A worked example: setting the band gap of Sc2InN3 (Immm) through the strain along [010] under uniaxial stress

This section shows how the strain along [010] under uniaxial stress needed for a band gap of 1.127 eV in Sc2InN3 (Immm) can be found by calculation. We accept a deviation of 0.004 eV and use PBE in GPAW. It should be kept in mind that runs are possible at -3, -2, -1 and 0 % and at no other settings.

Our starting point is 0 %, which gives 1.170 eV.
Since the first run sat at the edge of the available settings and its value was too high, the remaining settings all lie on one side. Of these, -1 % is tried next and gives 1.149 eV.
If we draw a straight line through the last two runs, it meets the target at roughly -2.0 %. We therefore take the nearest available setting, -2 %, and obtain 1.126 eV.
The value agrees with the target of 1.127 eV within the tolerance, which concludes the search after three runs.